Finding the pressure that gives Ni6Si2Ge (P-6) a chosen change in volume per atom

At what pressure does the change in volume per atom of Ni6Si2Ge (P-6) reach -2.299 %, within 0.300 %? Calculations with PBEsol in VASP answer this. Runs are possible only at 5, 10, 15 and 20 GPa.

The first run, at 15 GPa, gives -6.579 %.

This is too low. With a single run the direction is unknown, so we test 10 GPa and get -4.691 %.

Assuming a straight line through the last two runs, the target falls at about 3.7 GPa. The nearest setting, 5 GPa, gives -2.498 %.

Close enough to the target of -2.299 %. The search ends after three runs.